### Dependence of the density of C (diamond) on strain along [001] under uniaxial stress

The aim is to find the strain along [001] under uniaxial stress at which the density of C (diamond) reaches 3.67 g/cm³, within 0.01 g/cm³. This is determined with LDA calculations in GPAW. Runs are available at -3, -2, -1 and 0 % and at no intermediate or further settings.

At 0 %, the first calculation gives 3.62 g/cm³.

So far the result is too low. From physics, stretching a crystal usually lowers its density. Accordingly, -1 % was run next, and it gave 3.65 g/cm³.

Drawing a straight line through the last two points puts the target near -1.7 %. The run at -2 %, the nearest available setting, gives 3.67 g/cm³.

Since this is close enough to 3.67 g/cm³, the search is complete.